The aim is to find, among 14 crystals with the wurtzite structure, one whose elastic constant C13 equals 84.4 GPa within 3.0 GPa. Candidates are calculated one at a time with PBE, using VASP. For each candidate, the formation energy from earlier calculations is given below.

```
candidate  formation energy (eV/atom)
ZnTe                           −0.459
ZnSe                           −0.702
BeS                            −1.054
BAs                            −0.008
AlN                            −1.413
ZnO                            −1.437
BeO                            −2.762
InP                            −0.229
HgTe                           −0.156
ZnS                            −0.802
BeTe                           −0.353
SiC                            −0.269
BP                             −0.414
CuCl                           −0.407
```

Earlier results for crystals with the wurtzite structure link a higher formation energy to a lower elastic constant C13 in most cases, and the candidates are chosen accordingly.

For SiC, the first candidate, the elastic constant C13 comes out as 49.2 GPa.

The value is too low. We therefore turn to BeS, whose formation energy is lower at −1.054 eV/atom, and obtain 35.3 GPa.

The value for BeS lies further from the target than expected from the formation energy. This shows that the formation energy is not all that counts. The search proceeds. Since the result falls short of the target, the next candidate has a lower formation energy. This is BeO (−2.762 eV/atom), which gives 82.8 GPa.

It is the crystal that was looked for, and the search ends here.